The task is to find, among 10 crystals that contain hafnium, a crystal whose formation energy is -0.48 eV/atom to within 0.10 eV/atom. Each candidate is calculated separately using the unnamed plane-wave code with r2SCAN.

The table below gives the mean nearest-neighbour distance of each candidate, as known from earlier calculations.

```
candidate,structure,mean nearest-neighbour distance (Å)
HfTiVN3,I4mm,2.068
HfIr3,Cu3Au type,2.787
ZrHfNb2N4,P3m1,2.220
HfTi2TaSi4,Pmm2,2.591
BaCaHf2O6,I-42m,2.190
HfTi2O5,Cm,1.977
HfTiCO,P4/mmm,2.206
Ba3HfPb2O9,P4/mmm,2.286
Sr2HfSnO6,Fm-3m,2.208
SrCaHf2O6,I-42m,2.163
```

Among crystals that contain hafnium, earlier results show that a larger mean nearest-neighbour distance mostly goes with a higher formation energy. I let this guide which candidate to try.

1. Starting with Sr2HfSnO6, I get -3.05 eV/atom for the formation energy.
2. The value is below the target. I therefore chose HfTi2TaSi4, with its larger mean nearest-neighbour distance of 2.591 Å, and got -0.42 eV/atom.

With this result, I have found the crystal I was looking for, after two runs.